Among 16 crystals of space group Imm2 that contain nitrogen, the one with a density of states near the Fermi level of 0.100 states/eV per atom is to be found, to within 0.020 states/eV per atom. The candidates are calculated one at a time in VASP 6.6.1 with PBEsol.

Before the search is started, the known values of mean nearest-neighbour distance for the candidates are listed, taken from earlier calculations.

| candidate | mean nearest-neighbour distance (Å) |
|---|---|
| Zr2NbCN2 | 2.2358 |
| Ga5Sb4N | 2.3768 |
| HfTiCrN3 | 2.0899 |
| Ta3WN4 | 2.1995 |
| Ti2Mo2CN3 | 2.1207 |
| HfTaNbN3 | 2.1814 |
| Hf2NbCN2 | 2.2196 |
| TiTaVN3 | 2.0866 |
| Ga5P3N2 | 2.1031 |
| Ti3MoN2 | 2.0106 |
| Ti2NbCN2 | 2.1135 |
| TaVN2 | 2.1221 |
| Ta3NbN4 | 2.1912 |
| Ti2Al2CN | 2.0361 |
| ZrHf4CN4 | 2.2450 |
| HfVN2 | 2.1298 |

Earlier results for crystals of space group Imm2 that contain nitrogen show that those with a larger mean nearest-neighbour distance mostly have a lower density of states near the Fermi level. This is used to guide the choice of the next candidate.

To begin with, the density of states near the Fermi level of HfTiCrN3 is calculated. It is 0.352 states/eV per atom. This result is too high, so a crystal with a larger mean nearest-neighbour distance is chosen next: Hf2NbCN2, whose mean nearest-neighbour distance is 2.2196 Å. It gives 0.302 states/eV per atom. The value is too high. The next candidate is therefore Ga5Sb4N, whose mean nearest-neighbour distance of 2.3768 Å is larger, and 0.099 states/eV per atom is found for it. The target, 0.100 states/eV per atom, is met within the tolerance, so the search ends with this crystal after three runs.